The task is to find, among 12 crystals that contain tin, a crystal whose maximum zone-centre phonon frequency without LO shift is 271.8 cm⁻¹ within 30.0 cm⁻¹. Each candidate is computed in turn with MACE-MPA-0 in MACE.

The candidates, with their known mean atomic mass, are:

\begin{tabular}{lrr}
\hline
candidate & structure & mean atomic mass (u) \\
\hline
Ge4Sn & R3m & 81.8 \\
SiSn & C2/c & 73.4 \\
GeSn & zinc blende & 95.7 \\
Al2Sn2O7 & C2/m & 36.7 \\
CoAuSn2 & P-3m1 & 123.3 \\
GeSnSe4 & Cmmm & 84.5 \\
SrSn2PbO6 & Pmm2 & 62.8 \\
SrCaTiSnO6 & Pmmm & 39.0 \\
LiCo2Sn & Heusler & 60.9 \\
Ba4CaSn5O15 & P4/mmm & 56.9 \\
Cd2SiSnO6 & Fm-3m & 46.8 \\
In5Au3Sn3Sb & Amm2 & 136.9 \\
\hline
\end{tabular}

Earlier results for crystals that contain tin show that those with a higher mean atomic mass mostly have a lower maximum zone-centre phonon frequency without LO shift. This guides the choice of the next candidate.

For SrCaTiSnO6, the first candidate, the result is 780.7 cm⁻¹. To bring the result down, the search picks a crystal with a higher mean atomic mass: GeSn (95.7 u). It gives 192.5 cm⁻¹. Next, a linear estimate gives a mean atomic mass of about 88.1 u, and GeSnSe4, with 84.5 u, is the closest candidate left. It gives 161.0 cm⁻¹. Against the rule of thumb, the result for GeSnSe4 moved away from the target, so mean atomic mass is not all that counts. The search continues. To bring the value up, the next candidate has a lower mean atomic mass: Ge4Sn (81.8 u). It returns 252.3 cm⁻¹. Here we have found the crystal in question, and no further run is needed.